**Searching films that contain magnesium for a target surface energy**

Target: a surface energy of 0.77 J/m², within 0.03 J/m². The candidates are 12 films that contain magnesium. Their surface energy is calculated one by one with PBEsol in the unnamed plane-wave code.

The mean nearest-neighbour distance of every candidate is known from earlier calculations. It is listed below.

```
candidate          crystal structure    film  mean nearest-neighbour distance (Å)
BaMg2As2(11-20)                P-3m1  11.2 Å                                 2.76
Mg3Cd2O5(010)                   Immm   8.9 Å                                 2.15
Mg2CdHgTe4(11-20)               P3m1   4.6 Å                                 2.73
MgO(10-10)                  P6_3/mmc  12.1 Å                                 2.00
Mg2PtSn(0001)               P6_3/mmc   4.2 Å                                 2.72
Mg2Zn2CdTe5(010)                Imm2   8.9 Å                                 2.67
Mg2C(111)               antifluorite   9.4 Å                                 2.35
MgZnHgTe3(11-20)                P3m1   6.7 Å                                 2.67
Li2MgZrO4(100)                 I-4m2   8.4 Å                                 2.04
MgAg2GeTe4(100)                I-42m  12.7 Å                                 2.64
Mg2SnS3(010)                    Immm   8.2 Å                                 2.61
MgZn4SeS4(11-20)                 R3m   7.7 Å                                 2.29
```

The candidates are films that contain magnesium. For such films that contain magnesium, earlier results link a larger mean nearest-neighbour distance with a lower surface energy in most cases. The choice relies on this link.

Mg2CdHgTe4(11-20) is calculated first. Its surface energy is 0.24 J/m². The result is too low. Next comes MgZn4SeS4(11-20), with a smaller mean nearest-neighbour distance of 2.29 Å. Its value is 0.49 J/m². Too low. The next pick is Li2MgZrO4(100), whose mean nearest-neighbour distance is smaller, at 2.04 Å. The result is 0.93 J/m². A straight line through the last two results puts the target at a mean nearest-neighbour distance of about 2.13 Å. Of the remaining candidates, Mg3Cd2O5(010) comes nearest, at 2.15 Å. It gives 0.76 J/m². That is the crystal looked for. No further candidates are needed.